The aim is to find the biaxial strain in the (010) plane at which Si3GeO8 (C2/m) has a band gap of 4.185 eV within 0.010 eV, using r2SCAN+D3(BJ) calculations in GPAW. Lattice parameters and atomic positions were fixed at the values from a PBE relaxation. Runs are available only at 0, +0.75, +1.5 and +2.25 %.

A first calculation at +0.75 % yields 4.255 eV.
Too high, but one run gives no direction. A second run at +2.25 % yields 4.128 eV.
A straight line through the last two runs reaches the target at about +1.58 %. The nearest available setting, +1.5 %, gives 4.188 eV.
Result: +1.5 %, with 4.188 eV, meets the target of 4.185 eV.

The complete set of runs, in the order they were made, appears in the table below.

```
strain (%)  band gap (eV)
0.75                4.255
2.25                4.128
1.5                 4.188
```